Here we search among 10 crystals that contain scandium for a crystal with an effective hole mass of 0.63 mₑ, give or take 0.07 mₑ. Each candidate is calculated separately with vdW-DF2 in SIESTA. The structures used here were not relaxed with the same method but had been relaxed beforehand with r2SCAN. Before we start, it helps to look at what earlier calculations tell us. The following table gives the band gap for each candidate.

```
candidate          band gap (eV)
YScIn2N4 (Cm)                1.1
Sc2TaNbO8 (I-4)              3.3
ScNbO4 (P-4m2)               1.9
Sc2TaVO8 (I-4)               2.4
Sc2TaBiO8 (I-4)              1.7
YSc3Al2N6 (Pmm2)             0.6
Sc3Al2GaN6 (Pmm2)            1.0
Sc3Al2InN6 (Pmm2)            1.1
Sc2Hg3Sb4 (P-43m)            0.4
ScAl3N4 (Cm)                 3.7
```

Earlier work on crystals that contain scandium shows a trend that helps here, since a larger band gap tends to come with a larger effective hole mass. Following this trend, we can pick the next candidate more sensibly. For Sc2Hg3Sb4, the first candidate, the result is 0.14 mₑ. This is too low, so we next try a crystal with a larger band gap: Sc3Al2GaN6, whose band gap is 1.0 eV. It gives 0.47 mₑ. The result is too low. Following our rule, we turn to YScIn2N4, which has a larger band gap of 1.1 eV, and obtain 0.58 mₑ. Since this result falls within the tolerance, we have found the crystal that matches 0.63 mₑ, after three runs.